### The density of crystals of two elements and a search for a chosen value

The task is to pick, from 8 crystals of two elements, one with a density of 8.81 g/cm³, allowing 0.20 g/cm³ either way. The density of each candidate is calculated with SevenNet-0 in SevenNet, one at a time. We do not need to calculate the mean atomic mass, because it is already known for all candidates, and the table lists it.

| candidate | mean atomic mass (u) |
|---|---|
| LaCl3 (Fm-3m) | 61.31 |
| ZnF2 (P4_2/mnm) | 34.46 |
| BaO (P4/nmm) | 76.66 |
| TaMo7 (P4/mmm) | 106.57 |
| Ti9Se2 (Pbam) | 53.52 |
| ZrGe (rock salt) | 81.93 |
| CdAg (CsCl type) | 110.14 |
| HfSe (WC type) | 128.73 |

For crystals of two elements, earlier results show that the mean atomic mass and the density mostly rise together, so that a higher mean atomic mass goes with a higher density. We used this trend to pick the next candidate.

We begin the search with Ti9Se2 and obtain a density of 5.33 g/cm³. Since we are below the target, we look for a higher mean atomic mass. For TaMo7 it is 106.57 u, and the result is 10.93 g/cm³. From a linear estimate based on the last two results, a mean atomic mass of about 86.49 u should reach the target. The best match left is ZrGe, at 81.93 u, which gives 6.52 g/cm³. At this point the search comes to an end. The rule and the results so far call for a mean atomic mass between 81.93 u and 106.57 u, but every candidate still untried lies outside that range. The closest value obtained was 10.93 g/cm³, for TaMo7.